A series of PBEsol calculations with Quantum ESPRESSO 7.5 was used to identify the thickness of a film with (11-20) faces at which the minimum direct gap of ZnCdO2 (P3m1) comes to 1.12 eV, within 0.02 eV. Calculations are available only at the following settings: 5.1, 6.8, 8.4 and 10.1 Å.

The first run, at 10.1 Å, gives 0.65 eV.

The first run used the extreme setting and returned a value that was too low. This left settings on a single side of it, of which 8.4 Å was tried next. The result was 0.75 eV.

The last step went in the right direction but not far enough, so the next run was made further on, at 6.8 Å. It gives 0.91 eV.

The value approached the target but did not reach it. A run further along, at 5.1 Å, gives 1.13 eV.

With the target of 1.12 eV reproduced within the tolerance, the search is complete.